Suppose we need the volume per atom of TiCrSiC (R3m) to be 11.484 Å³, within 0.007 Å³. Calculations with PBEsol in VASP tell us which strain along [0001] under uniaxial stress achieves this. Calculations are available only at the following settings: -4.5, -3, -1.5 and 0 %.

Starting at 0 %, the result is 11.581 Å³. The value so far is too high. Since stretching a crystal usually gives it more volume, the next setting to try is -1.5 %, which gives 11.531 Å³. From a linear estimate based on the last two runs, the target should be reached near -2.9 %. The closest setting we can use is -3 %, and it yields 11.487 Å³. With 11.487 Å³ at -3 %, the target of 11.484 Å³ is met, and the search ends after three runs.

To summarise the procedure, the runs are set out below in the order in which they were carried out.

```
strain (%)  volume per atom (Å³)
0                         11.581
-1.5                      11.531
-3                        11.487
```